The task is to find the biaxial strain in the (10-10) plane at which MgCd2S3 (P6_3mc) has a band gap of 1.492 eV, allowing a deviation of 0.008 eV. To do so, we perform calculations with PBE in Quantum ESPRESSO 7.5. The calculations can be carried out only at the following settings: -1, 0, +1 and +2 %.

A first calculation is made at 0 %. The result is 1.568 eV.

The value is above the target, but one run alone does not show which way to move. A second run at −1 % yields 1.570 eV.

That step moved away from the target. The next run is therefore on the other side, at +1 %, and gives 1.490 eV.

This is within the tolerance of the target, so the search ends here after three runs.